### Finding the pressure that gives InI (Cmcm) a chosen maximum zone-centre phonon frequency without LO shift

We want to find the pressure at which InI (Cmcm) has a maximum zone-centre phonon frequency without LO shift of 117 cm⁻¹, within 1 cm⁻¹. To find it, we use calculations with PBEsol, carried out in VASP 6.6.1. Calculations are available only at the following settings: 0, 1, 2, 3 and 4 GPa.

The search begins at 0 GPa, where the result is 88 cm⁻¹. Since the first run already sat at one end of the range of settings and its value was too low, the remaining candidates all lie on one side of it. Of these, 1 GPa comes next, and it gives 97 cm⁻¹. From a straight line through the two most recent results, the target lies at about 3.2 GPa. So the next run is at 3 GPa, the nearest available setting. It gives 111 cm⁻¹. A linear estimate from the last two runs puts the target at about 3.9 GPa. The nearest setting we can use is 4 GPa, and it gives 117 cm⁻¹. With this, the target of 117 cm⁻¹ is met within the tolerance, and the search is complete.